## Finding the biaxial strain in the (0001) plane that gives AlIn3O6 (R3) a chosen density

For AlIn3O6 (R3), we look for the biaxial strain in the (0001) plane that gives a density of 6.43 g/cm³, to within 0.01 g/cm³. Each run is a PBE calculation in VASP 6.6.1. Only the settings -1.6, -0.8, 0, +0.8 and +1.6 % are open to calculation, and no values in between can be tried.

We begin at 0 % and obtain 6.48 g/cm³. So far the value is too high. Physics gives a clear hint here: stretching a crystal usually lowers its density. Following that hint, we move to +1.6 % and obtain 6.37 g/cm³.

A straight line through the last two runs reaches the target at about +0.73 %. The nearest setting available is +0.8 %, which gives 6.43 g/cm³. The search is finished, since this value is close enough to 6.43 g/cm³. It took three runs.